Calculations with PBE in CP2K 2026.2 determine the biaxial strain in the (010) plane at which the density of CoNi2PtSi2Ge2 (Pm) comes to 8.69 g/cm³, within 0.01 g/cm³. Calculations are available only at -1.5, -1, -0.5 and 0 %.

The search begins at 0 %, giving 8.66 g/cm³.

The value so far is too low. Since stretching a crystal usually lowers its density, the next setting is −0.5 %, which gives 8.69 g/cm³. The result is within the tolerance, so the search stops here, after two runs.